Screening crystals that contain cadmium for a target band gap

Which of 11 crystals that contain cadmium has a band gap of 1.092 eV, to within 0.100 eV? To answer this, candidates are calculated one after another with PBEsol in GPAW 26.7.0. All structures were first relaxed using PBE, and the present calculations were performed on these relaxed structures.

As a basis for the selection, the table lists the previously known mean atomic mass of each candidate.

| candidate | mean atomic mass (u) |
|---|---|
| CdPbF4 (P4/mmm) | 65.93 |
| MgCdTe2 (R3m) | 97.98 |
| MgCd3Te4 (Amm2) | 108.99 |
| HgCdSe2 (Pmn2_1) | 117.74 |
| Zn3Cd5Te8 (Cm) | 111.19 |
| Zn2CdSbP (P4mm) | 79.18 |
| CdF2 (fluorite) | 50.14 |
| MgZn2CdTe4 (P3m1) | 97.23 |
| ZnCd3S4 (Amm2) | 66.36 |
| Mg9Zn2CdO12 (C2/m) | 27.25 |
| MgCdTe2 (P-4m2) | 97.98 |

For crystals that contain cadmium, earlier results indicate that the band gap is mostly smaller where the mean atomic mass is higher. This trend is used to choose the next candidate.

The first calculation, for Zn3Cd5Te8, gives 0.558 eV.

Since the result is too low, the search moves to a lower mean atomic mass. The candidate MgZn2CdTe4, whose mean atomic mass is 97.23 u, gives 0.913 eV.

The value is below the target. A lower mean atomic mass is therefore sought, and Zn2CdSbP (79.18 u) is calculated next, giving 0.000 eV.

The result for Zn2CdSbP moved away from the target, contrary to the rule of thumb. The mean atomic mass is evidently not the only factor, and the search continues. As the result falls short of the target, the next candidate should have a lower mean atomic mass. CdF2, at 50.14 u, is chosen and yields 2.730 eV.

A linear estimate from the last two results places the target near a mean atomic mass of 67.56 u. The nearest remaining candidate is ZnCd3S4, with 66.36 u, which yields 1.002 eV.

The search among the crystals is therefore complete, with this crystal meeting the target of 1.092 eV.